Calculations with MACE-MPA-0+D3(BJ), performed in MACE for one candidate at a time, are used to find which of 11 point defects in crystals that contain silicon has a substitution energy of 6.5 eV to within 0.3 eV. Values of the change in volume per atom from earlier calculations are listed below for all candidates.

```
candidate	crystal structure	defect	change in volume (%)
SiGe	R-3m	Ga-doped, cell of 28 atoms	0.52
CdCuAgSiTe4	I-4	Au-doped, cell of 40 atoms	-0.85
ZrSiGe2O8	C2/m	Bi-doped, cell of 48 atoms	1.13
ThSiO4	I4_1/amd	Y-doped, cell of 48 atoms	-0.77
SiSnS4	P-4m2	As-doped, cell of 24 atoms	1.57
ZrHfSi2O8	I-4m2	In-doped, cell of 48 atoms	2.96
SiO2	P3_121	Ga-doped, cell of 27 atoms	3.14
CdSiN2	R3m	Cu-doped, cell of 28 atoms	-3.02
ScTaSi2O8	I-4m2	Sb-doped, cell of 36 atoms	3.95
Ti4Pt4SiGe3	Amm2	Hf-doped, cell of 24 atoms	1.27
Al2SiO5	P-1	Ge-doped, cell of 32 atoms	0.79
```

The choice of candidates is guided by earlier results for point defects in crystals that contain silicon, in which a larger change in volume per atom mostly accompanies a higher substitution energy.

Ga-doped SiGe is calculated first. Its substitution energy is 0.2 eV. As the result falls short of the target, the next candidate should have a larger change in volume per atom. Sb-doped ScTaSi2O8, at 3.95 %, is chosen and yields 6.6 eV. The search among the crystals is therefore complete, with this crystal meeting the target of 6.5 eV.